At which biaxial strain in the (010) plane does the in-plane stress of ZrO2 (Pca2_1) reach 7.5 GPa, within 1.0 GPa? Rigid-ion Morse calculations in LAMMPS are used to find out. Runs are available only at -3, -1.5, +1.5 and +3 %.

Run 1 at -1.5 %: -8.5 GPa.
Because more stretching needs more tensile stress, a value that is too low calls for a move toward +1.5 %. That run gives 7.4 GPa.
The result matches the target of 7.5 GPa within the tolerance, so the search stops after two runs.